Which of 9 crystals of space group P3m1 has a density of 3.35 g/cm³, within 0.20 g/cm³? The density is calculated with r2SCAN in VASP, one candidate at a time. We already know the mean atomic mass of all candidates. Here it is:

| candidate | mean atomic mass (u) |
|---|---|
| SrGaSiH | 47 |
| Mg4TiSiO8 | 22 |
| TaW5N6 | 99 |
| MgCd2CuS4 | 55 |
| Ga6AsP2N3 | 50 |
| Ti3Al2W3C4 | 66 |
| GePbCO | 77 |
| MgInBiH6 | 39 |
| CoPd3Te2SeS | 93 |

The choice of candidates draws on a trend seen in crystals of space group P3m1. There, a higher mean atomic mass mostly goes with a higher density.

The first calculation is for TaW5N6. It yields 13.70 g/cm³.

That is too high, so the next candidate should have a lower mean atomic mass. The choice is Mg4TiSiO8, whose mean atomic mass is 22 u. It gives 3.30 g/cm³.

This crystal is the one the search was looking for.